## Finding the strain along [110] under uniaxial stress at which TiVO4 (P-42_1m) reaches a target volume per atom

Target: a volume per atom of 10.49 Å³ for TiVO4 (P-42_1m), within 0.02 Å³. Setting to vary: strain along [110] under uniaxial stress. Each value is calculated with SevenNet-l3i5 in SevenNet. The available settings are -3, -1.5, 0, +1.5 and +3 %. No other values can be run.

The search begins at +1.5 %, where the value is 10.60 Å³. The value so far is too high. Since stretching a crystal usually gives it more volume, the next setting is -1.5 %. It gives 10.40 Å³. Draw a straight line through the last two points. It hits the target near -0.1 %. The next run is at 0 % and gives 10.50 Å³. Close enough. The search stops after three runs.